The aim is to find the biaxial strain in the (0001) plane at which GaInP2 (P3m1) has a strain normal to the plane of −0.48 %, to within 0.06 %. Runs are made with PBE in VASP 6.6.1. The calculations are limited to -1.6, -0.8, +0.8 and +1.6 %, and no other settings are possible.

Starting at +1.6 %, the value comes out as −0.66 %. So far the result is too low. From physics we know that a crystal that is stretched in a plane usually gets thinner across it. Following that, the next run is at −0.8 %, which gives 0.34 %. From the last two results, a straight line meets the target at roughly +1.17 %. The run at +0.8 %, the closest available, gives −0.34 %. No available setting meets the tolerance. The target −0.48 % falls between the results of the neighbouring settings +0.8 % and +1.6 %. Of these, +0.8 % comes closest, at −0.34 %. Drawing a straight line between the two results, the target would be reached at about +1.15 %.

All runs from this search are collected below in the order they were carried out.

```
strain (%)  normal strain (%)
1.6                     −0.66
−0.8                     0.34
0.8                     −0.34
```